The question was at which biaxial strain in the (10-10) plane the density of ScTlS2 (P6_3/mmc) would reach 5.74 g/cm³, within 0.01 g/cm³. Calculations with PBEsol in the unnamed code were used to answer it. Calculations could be performed at -2, -1, 0, +1 and +2 %, and at these settings alone.

Starting at 0 %, the calculation gave 5.87 g/cm³. Because stretching a crystal usually lowers its density, and the value up to this point was too high, +1 % was taken as the next setting. It yielded 5.79 g/cm³. By a linear estimate through the last two points, the target lay at about +1.6 %. At +2 %, the nearest setting that could be used, the result was 5.72 g/cm³. Neither of the neighbouring settings +1 % and +2 % gave a result within the tolerance, although the target of 5.74 g/cm³ lay between them. Of the two, +2 % was closer, with 5.72 g/cm³. By a straight line between the results, the target corresponded to about +1.7 %.